Target for HfTiMo2CN3 (P3m1): a density of 9.14 g/cm³, within 0.01 g/cm³. I vary the strain along [1-100] under uniaxial stress and calculate each setting with PBE in VASP. My calculations are restricted to 0, +1.2, +2.4 and +3.6 %, so the answer has to come from those runs.

Run 1, at 0 %, gives 9.19 g/cm³. The last result is too high, and stretching a crystal usually lowers its density. I therefore chose +2.4 % as the next setting. Result: 9.09 g/cm³.

A straight line through the last two runs reaches the target at about +1.2 %. The nearest available setting is +1.2 %, which gives 9.14 g/cm³. That is within the tolerance, so I stop here after three runs.